Using PBEsol in VASP, I searched for the biaxial strain in the (110) plane at which the calculated in-plane stress of W3MoO12 (I4mm) equals -5.5 GPa to within 0.5 GPa. Calculations can be carried out only at the following settings: -2, -1, +1 and +2 %.

The initial calculation at +1 % resulted in 2.3 GPa. It is known that more stretching needs more tensile stress. As my value so far was too high, I moved to -2 %, where the calculation gave -5.4 GPa. This is close enough to -5.5 GPa to fall within the tolerance, so no further runs were needed.